A crystal with a chosen minimum direct gap among crystals of three elements

I looked for a crystal with a minimum direct gap of 1.15 eV, within 0.20 eV, among 11 crystals of three elements, working through them one at a time with LDA in VASP 6.6.1.

Each candidate's volume per atom was already available from earlier calculations, and the table below lists them.

| candidate | structure | volume per atom (Å³) |
|---|---|---|
| MgGeN2 | Pna2_1 | 11.503 |
| Ga3As2P | Imm2 | 21.223 |
| Zn2CdSe3 | P3m1 | 23.484 |
| LiBS2 | P3m1 | 14.335 |
| Cs2TiF6 | P-3m1 | 16.573 |
| CdPbSe2 | R3m | 31.872 |
| Y2Si2O7 | C2/m | 12.669 |
| Bi2SO2 | I4/mmm | 16.983 |
| Ba3W2O9 | R-3c | 14.185 |
| LuScO3 | P3m1 | 11.205 |
| Ga2AsP | Pmn2_1 | 20.805 |

In earlier results for crystals of three elements, the ones with a larger volume per atom mostly have a smaller minimum direct gap, so I picked candidates with that in mind.

1. My first choice was Zn2CdSe3, and its minimum direct gap turned out to be 0.71 eV.
2. Being too low, the result pointed to a crystal with a smaller volume per atom. That was Ga3As2P, at 21.223 Å³, with a result of 0.93 eV.
3. On a straight line through the previous two points the target falls at a volume per atom of about 18.962 Å³. Taking the nearest candidate left, Ga2AsP (20.805 Å³), gave 1.13 eV.

This time the result was 1.13 eV for Ga2AsP, close enough to 1.15 eV, and three runs had been enough.